Which of 9 films that contain caesium has an ionisation energy of 5.77 eV, within 0.08 eV? I calculate the ionisation energy candidate by candidate with PBE in VASP 6.6.1. The table below lists the band gap of each candidate, taken from earlier calculations.

| candidate | crystal structure | film | band gap (eV) |
|---|---|---|---|
| CsRbAu2Se2(010) | – | 11 Å, Rb at the surface | 1.53 |
| CsCl(001) | rock salt | 10.6 Å | 4.60 |
| Cs2CdCl4(100) | I4/mmm | 13.4 Å | 2.94 |
| Cs2BrCl(10-10) | R-3m | 8.9 Å | 3.10 |
| Cs2TeCl6(111) | Fm-3m | 6.2 Å | 2.87 |
| CsClO4(001) | F-43m | 16.2 Å | 5.20 |
| CsRbGeF6(110) | F-43m | 9.5 Å | 5.83 |
| CsTl2I3(110) | – | 10 Å, Tl at the surface | 1.78 |
| Cs2SnI4Br2(101) | I4/mmm | 6.8 Å | 0.84 |

Among films that contain caesium, a larger band gap has mostly gone with a higher ionisation energy in earlier results. I let this guide my choice.

1. The first candidate is CsRbAu2Se2(010), which gives 4.03 eV.
2. Since the result falls short of the target, I choose CsCl(001), with a larger band gap of 4.60 eV. It yields 5.77 eV.

This crystal is the one I was looking for, so the search ends here.